Finding the number of layers that gives PbSe (Cmcm) a chosen ionisation energy

The aim is to find the number of layers at which the ionisation energy of PbSe (Cmcm) reaches 5.118 eV, within 0.004 eV. Calculations with PBE0@PBE in GPAW answer this. Structural relaxation preceded these calculations and was done with rev-vdW-DF2. Each calculation must use one of the settings 1, 2, 3 and 4 layers. Settings outside this list are not available.

At 2 layers, the result is 5.158 eV. The result lies above the target. To find the direction, a second run follows at 4 layers, giving 5.116 eV. With this result, the target of 5.118 eV is met within the tolerance. The search is complete.